At which biaxial strain in the (001) plane does the density of Ti2NiPd3Ge3 (Amm2) come to 8.57 g/cm³, within 0.01 g/cm³? Calculations with PET-MAD-S 1.6, performed in UPET 0.3.1, are used to answer this. Only the following settings can be evaluated: -2.25, -1.5, -0.75 and 0 %.

At 0 %, the initial run gives 8.44 g/cm³. The value so far is too low. Since stretching a crystal usually lowers its density, the next run uses -1.5 %, which gives 8.57 g/cm³. This satisfies the tolerance, and the search is concluded.